The task is to find the biaxial strain in the (001) plane that gives Al4Ga2As3P3 (Pm) a density of 3.63 g/cm³, to within 0.01 g/cm³. The runs use PBEsol in VASP. Calculations are available only at the following settings: -1.5, -1, -0.5 and 0 %.

At -1 %, the result is 3.68 g/cm³. The value so far is too high. Since stretching a crystal usually lowers its density, the next run moves to 0 %, which gives 3.63 g/cm³. The result is close enough to the target of 3.63 g/cm³, and the search stops here.